**A search among crystals of space group P31m for a chosen density**

To find a crystal among 12 crystals of space group P31m with a density of 5.521 g/cm³, within 0.100 g/cm³, the candidates were calculated one by one with PBEsol, using VASP.

The table below gives the mean atomic mass of every candidate, which was known beforehand.

```
candidate,mean atomic mass (u)
Zn3Hg3Te5Se,126.2
Zn2CdO3,48.5
LiAg5I6,109.0
Ga3InSb2N6,54.3
ScAl2B3N6,17.9
Ga6As5N,67.2
YIn5N6,62.3
Al6Sb3AsP2,55.3
AlGa3In2Sb6,99.7
InB5N6,21.1
Ta3Nb2VN6,72.0
AlGa5P6,46.8
```

In selecting candidates, I relied on the trend found earlier for crystals of space group P31m: those with a higher mean atomic mass mostly showed a higher density.

For the first candidate, AlGa3In2Sb6, the calculation gave a density of 5.403 g/cm³. To bring the value up, the search moved to a higher mean atomic mass: LiAg5I6, with 109.0 u, gave 5.448 g/cm³. The search therefore ended with this crystal, which came within the tolerance of the target.